The question was at which pressure the lattice parameter c of In3Ni2 (P-3m1) reached 5.2363 Å, within 0.0060 Å. I answered it with calculations using PET-OMat-S in UPET. The calculations could only be run at 0, 3, 6 and 9 GPa.

I started at 0 GPa, which gave 5.3144 Å.

With the result too high, I used the fact that pressure usually shortens the lattice parameters to pick the side of the next step. 6 GPa gave 5.2343 Å. Since that was close enough to 5.2363 Å, no further runs were needed.